# NbN (WC type): the biaxial strain in the (0001) plane required for a given volume per atom

The question was at which biaxial strain in the (0001) plane the volume per atom of NbN (WC type) reaches 10.716 Å³, within 0.050 Å³. It was answered by calculations with LAK in VASP. Runs can only be carried out at the following settings: -4.5, -3, -1.5 and 0 %.

The first run, at 0 %, gave 11.149 Å³. The run so far gave a value that is too high, and stretching a crystal usually gives it more volume. This points towards -1.5 %, which was run next and gave 10.871 Å³.

A straight line through the last two runs reaches the target at about -2.3 %. The nearest available setting, -3 %, was run next and gave 10.600 Å³. The search ended without a suitable setting. The results for -3 % and -1.5 %, which are neighbours among the available settings, enclose the target of 10.716 Å³, yet both lie outside the tolerance. -3 % comes closest, at 10.600 Å³, and linear interpolation between the two gives about -2.4 % for the target.